### Crystals of three elements screened by minimum direct gap

Which of 12 crystals of three elements had a minimum direct gap of 4.982 eV, to within 0.200 eV, was determined by calculating one candidate at a time with WC in GPAW. The crystal structures had been relaxed beforehand with LDA. The table below gave the known mean atomic mass of each candidate.

| candidate | mean atomic mass (u) |
|---|---|
| GaIn3N4 (P6_3mc) | 58.78 |
| Ag3SbS3 (R3c) | 77.36 |
| Al2Ga3P5 (Cm) | 41.80 |
| Si2N2O (Cmc2_1) | 20.04 |
| Li2TeO3 (Cc) | 31.58 |
| TiSi3C4 (P3m1) | 22.52 |
| Si2CO6 (C2) | 18.24 |
| K4BrCl3 (Pmmm) | 42.83 |
| Zn2TeSe (P3m1) | 84.33 |
| Mg2ZnO3 (P-3m1) | 27.00 |
| ZnCd5Te6 (P3m1) | 116.09 |
| ScTaO4 (P-4m2) | 48.32 |

Since earlier results for crystals of three elements had mostly paired a higher mean atomic mass with a smaller minimum direct gap, this relation was used to pick the next candidate.

The first candidate, K4BrCl3, gave a minimum direct gap of 4.706 eV. This was too low, so a crystal with a lower mean atomic mass came next: Al2Ga3P5, with 41.80 u. It gave 1.904 eV. Against the rule of thumb, the result for Al2Ga3P5 lay further from the target than before. The mean atomic mass thus did not account for everything, and the search proceeded. A result that low called for a lower mean atomic mass. The next candidate, Si2N2O, with a mean atomic mass of 20.04 u, gave 5.115 eV. With this result, the crystal that had been sought was found after three runs.